### Tuning the band gap of Si2N2O (Cmc2_1) by biaxial strain in the (010) plane

This section finds, by PBE0@PBE calculations in GPAW 26.7.0, the biaxial strain in the (010) plane at which the band gap of Si2N2O (Cmc2_1) comes within 0.1 eV of 6.8 eV. Structures: relaxed with PBEsol prior to the calculations reported here. Calculations are available only at -1.2, 0, +1.2 and +2.4 %.

The first run, at 0 %, gives 7.3 eV. This is too high. The direction of the dependence is not yet known, so a second run is made at -1.2 %. It gives 7.5 eV. By a linear estimate from the two latest runs, the target lies at about +3.0 %. The run is made at +2.4 %, the nearest possible setting, and gives 6.8 eV. This is within the tolerance of the target, and the search ends.